# A search over biaxial strain in the (001) plane for a chosen volume per atom of YSc2InN4 (Pmm2)

To find the biaxial strain in the (001) plane at which YSc2InN4 (Pmm2) had a volume per atom of 13.21 Å³, within 0.02 Å³, a series of PBE calculations was run in VASP 6.6.1. Runs were possible at 0, +0.8, +1.6 and +2.4 % and at no intermediate or further settings.

A first run was made at 0 % and gave 12.74 Å³.
The result up to this point had been too low. As stretching a crystal usually gives it more volume, +0.8 % lay on the side that should correct this, and it gave 12.89 Å³.
A straight line through the last two runs reached the target at about +2.51 %. The nearest available setting was +2.4 %, which gave 13.21 Å³.
The search was therefore finished, having reached 13.21 Å³ within the tolerance.